Using PET-MAD-S 1.6 in UPET, I calculate the Debye temperature of 16 crystals of space group R32 one by one until one comes to 169.15 K, within 20.00 K.

From earlier calculations I already know the volume per atom of every candidate:

```
candidate    volume per atom (Å³)
InAu5                       18.42
TiNb5N6                     10.49
W2MoC3                      10.48
Ca3BBr3N2                   24.87
Ba3SrSi8                    24.81
HfNb5N6                     10.82
BaSr3Si8                    23.78
AlInS3                      19.68
Ba2SrPt3Sb3                 28.98
Si5Sn                       17.63
In4Se3S3                    23.97
AlInSe3                     23.10
Ta2VN3                      10.17
TaW2N3                      10.35
Zr2CdHgS6                   22.56
GaInS3                      20.17
```

To pick candidates, I rely on what earlier results show for crystals of space group R32: those with a larger volume per atom mostly have a lower Debye temperature.

The first candidate is Zr2CdHgS6, and its Debye temperature comes out as 300.35 K.

Since the value is too high, I move to Ba2SrPt3Sb3, whose volume per atom is larger at 28.98 Å³. The result is 177.11 K.

With this result I have found the crystal I was looking for.